Finding the strain along [001] under uniaxial stress at which ZrNbCN (P4/mmm) has the desired mean nearest-neighbour distance

At what strain along [001] under uniaxial stress does the mean nearest-neighbour distance of ZrNbCN (P4/mmm) reach 2.2300 Å, within 0.0020 Å? This is determined by calculations with WC in Quantum ESPRESSO 7.5. Calculations are possible at -1.5, -1, -0.5 and 0 % and at no other settings.

The first run, at 0 %, gives 2.2422 Å. It is known that stretching a crystal usually moves its atoms apart. With the current value too high, this points to -1 % as the next setting, which gives 2.2197 Å. The last two runs, joined by a straight line, point to about -0.54 %. At -0.5 %, the nearest setting available, the result is 2.2309 Å. This is within the tolerance, and the search ends here.